# Finding the strain along [110] under uniaxial stress that gives Co3PdPt2 (P4/mmm) the wanted transverse strain

The goal is a transverse strain of 0.3 % for Co3PdPt2 (P4/mmm), within 0.1 %. We change the strain along [110] under uniaxial stress and calculate the transverse strain with PBEsol, using VASP 6.6.1. The available settings are -1.6, -0.8, +0.8 and +1.6 %. No other values can be used.

We start at +1.6 %. The result is -0.6 %. With -0.8 % we get 0.3 %. We chose this setting because the last value was too low and a crystal that is stretched in one direction usually shrinks across it. This is within the tolerance, so the search ends.